Searching crystals that contain gallium for a given longitudinal speed of sound

The search covers 10 crystals that contain gallium. Goal: a longitudinal speed of sound of 6.7 km/s, within 0.2 km/s. Each candidate is run separately with PBEsol in the unnamed code.

Known from earlier calculations, the volume per atom values of the candidates are as follows.

| candidate | volume per atom (Å³) |
|---|---|
| TiGa2Ag (P-6m2) | 15.994 |
| GaInHgTe4 (I-4) | 32.525 |
| Li3Al2GaO6 (C2/m) | 8.316 |
| Ga4SbAs2P (P-42m) | 23.374 |
| Ga3AsP2 (Imm2) | 20.912 |
| YScAlGaN4 (Pm) | 13.133 |
| GaIn5As6 (P31m) | 27.196 |
| GaIn2As2N (I-4m2) | 21.584 |
| GaB2P3 (P3m1) | 14.136 |
| GaB5P6 (P31m) | 12.737 |

The choice rests on earlier results for crystals that contain gallium. There, the longitudinal speed of sound is mostly lower where the volume per atom is larger. GaB5P6 comes first, with a longitudinal speed of sound of 9.8 km/s. To bring the value down, the next candidate has a larger volume per atom: Ga4SbAs2P (23.374 Å³). It returns 4.8 km/s. Linear estimate from the last two results: a volume per atom near 19.332 Å³. Of the remaining candidates, Ga3AsP2, at 20.912 Å³, comes nearest. Result: 5.6 km/s. A straight line through the last two results puts the target at a volume per atom of about 17.527 Å³. Closest among those left is TiGa2Ag (15.994 Å³), which gives 5.0 km/s. The result for TiGa2Ag moved away from the target, against the rule of thumb. Volume per atom is not all that counts. To bring the value up, the next candidate has a smaller volume per atom: YScAlGaN4 (13.133 Å³). It returns 6.7 km/s. Done in five runs: this crystal is the one that was looked for.